### Screening crystals of three elements for a target volume per atom

Calculations with PBEsol, performed in CP2K 2026.2 for one candidate at a time, are used to find which of 12 crystals of three elements has a volume per atom of 7.11 Å³ to within 0.50 Å³. The mean atomic mass of each candidate is already known and is listed below.

```
candidate         mean atomic mass (u)
Ge3Sn3N8 (C2)                       49
Pd3Pb2Se2 (R-3m)                   127
NbMoN2 (P-3m1)                      54
Ga3SbP2 (I-4m2)                     65
Hf2SnO6 (Immm)                      64
NbAl2Pt (I-4m2)                     85
Ta2VN3 (P3)                         76
WSiC2 (P3m1)                        59
Cd3Te2S (P3m1)                     104
NaSbO3 (R-3)                        39
Na6PN (P-6m2)                       23
AlB3N4 (P-43m)                      14
```

For crystals of three elements, earlier results indicate that the volume per atom is mostly larger where the mean atomic mass is higher. This trend is used to choose the next candidate.

1. Ga3SbP2 is calculated first. Its volume per atom is 23.06 Å³.
2. This is too high, so a crystal with a lower mean atomic mass is taken next. The choice is AlB3N4, with a mean atomic mass of 14 u, and it gives 7.02 Å³.

This result matches the target within the tolerance, so the crystal is the one being looked for. The search required two runs.